Here we search for the biaxial strain in the (110) plane that gives ZrTiS4 (I-4m2) a density of 3.547 g/cm³, with a tolerance of 0.009 g/cm³, by running PBEsol calculations in SIESTA 5.4.2. Runs are available at -1, 0, +1 and +2 % and at no other settings.

Our starting point is +1 %, which gives 3.478 g/cm³.
A value that is too low can be corrected with some basic physics: stretching a crystal usually lowers its density. So we move to -1 %. This gives 3.563 g/cm³.
Since -1 % and +1 % bracket the target, the next run goes in between, at 0 %. The result is 3.520 g/cm³.
No setting reaches the target within the tolerance. The target of 3.547 g/cm³ lies between the results for the neighbouring settings -1 % and 0 %, but neither result is close enough. The closest is -1 %, with 3.563 g/cm³. A straight line between the two results reaches the target at about -0.6 %.